## The density of Fe2GeS4 (spinel) as a function of the biaxial strain in the (001) plane

In this section I look for the biaxial strain in the (001) plane that brings the density of Fe2GeS4 (spinel) to 4.481 g/cm³, within 0.009 g/cm³, with calculations done in UPET at the PET-OMat-S level. Only the settings -1.6, -0.8, 0, +0.8 and +1.6 % were available for the runs.

The first run, at -0.8 %, gives 4.528 g/cm³.

It is known that stretching a crystal usually lowers its density. As the current value was too high, this pointed towards 0 %, and that run returned 4.478 g/cm³. Since this result lies within the tolerance, the search was complete after two runs.